# Selecting from films that contain oxygen by electron affinity

The task is to find, among 12 films that contain oxygen, a crystal whose electron affinity is 5.100 eV to within 0.200 eV. Candidates are computed one by one with LDA in VASP. Structural relaxation was carried out earlier with PBEsol and not repeated for these calculations.

The following table collects the band gap of the candidates, as found in earlier calculations.

| candidate | crystal structure | film | band gap (eV) |
|---|---|---|---|
| NaScO2(11-20) | R-3m | 9.4 Å | 3.1 |
| NaVO3(001) | C2/c | 11.1 Å | 2.9 |
| TiO2(001) | I4_1/amd | 9.6 Å | 1.4 |
| MgSnO2(010) | P2_1/m | 3.5 Å | 1.7 |
| HfTiO4(001) | P2_1 | 15.1 Å | 2.5 |
| AlGaO3(11-20) | R-3 | 9.8 Å | 2.3 |
| GeSnO4(110) | I4_1md | 6.9 Å | 1.8 |
| CuScO2(11-20) | – | 10 Å, Sc at the surface | 2.3 |
| Ti2N2O(010) | Cmc2_1 | 12.0 Å | 1.9 |
| CdSnO3(0001) | R-3 | 20.0 Å | 1.4 |
| SnO2(100) | rutile | 7.1 Å | 1.6 |
| Si3SO5(110) | – | 11 Å, S at the surface | 2.8 |

We choose with a rule drawn from earlier results for films that contain oxygen: a larger band gap mostly means a smaller electron affinity. The search begins with CuScO2(11-20), which gives 2.381 eV. To bring the value up, we pick TiO2(001), whose band gap of 1.4 eV is smaller. This yields 5.195 eV. So this crystal is the answer, matching 5.100 eV closely enough.